Using r2SCAN in VASP, we calculate the net spin moment per atom of 8 crystals of space group R-3c one at a time until one lies within 0.030 μB of 0.254 μB. Earlier calculations give the mean nearest-neighbour distance for every candidate. These values are collected in the following table.

| candidate | mean nearest-neighbour distance (Å) |
|---|---|
| NiF3 | 1.860 |
| LaCrO3 | 2.063 |
| LaCrSe3 | 2.620 |
| V2O3 | 1.973 |
| Co3C | 1.880 |
| LaCrS3 | 2.488 |
| NiCl3 | 2.304 |
| CoCO3 | 1.452 |

Within crystals of space group R-3c, earlier results show that the net spin moment per atom is mostly smaller when the mean nearest-neighbour distance is larger. Candidates are chosen with this in mind.

1. Starting with LaCrS3, we get 0.000 μB.
2. The value is too low. NiCl3, with a smaller mean nearest-neighbour distance of 2.304 Å, comes next and gives 0.250 μB.

This is the crystal the search was looking for.